Calculations with PBEsol in GPAW 26.7.0 are used to answer one question: at which thickness of a film with (100) faces does SrAlGaSe4 (P4/nbm) reach a band gap of 2.446 eV, within 0.030 eV? Runs can only be made at 3.8, 7.7, 11.5 and 15.3 Å.

We start at 11.5 Å. The result is 1.996 eV.

The result is too low, but one point alone does not show the direction. A second run at 7.7 Å gives 2.359 eV.

We moved in the right direction, but not far enough. So we continue to 3.8 Å, which gives 2.454 eV.

This meets the target of 2.446 eV within the tolerance. The search took three runs.